This entry determines, by calculations with PBEsol in Quantum ESPRESSO, the biaxial strain in its plane that brings the mean nearest-neighbour distance of GaSe (single layer) to 2.4385 Å within 0.0010 Å. Results can be obtained at -1.2, 0, +1.2 and +2.4 % and at no other setting.

Starting at +1.2 %, one obtains 2.4528 Å. Given that stretching a crystal usually moves its atoms apart, a value that is too high points towards 0 %. The run at that setting gives 2.4454 Å. A linear estimate from the last two results places the target near -1.1 %. The closest setting that can be used is -1.2 %, which yields 2.4383 Å. This falls within the tolerance of the target, so the search ends.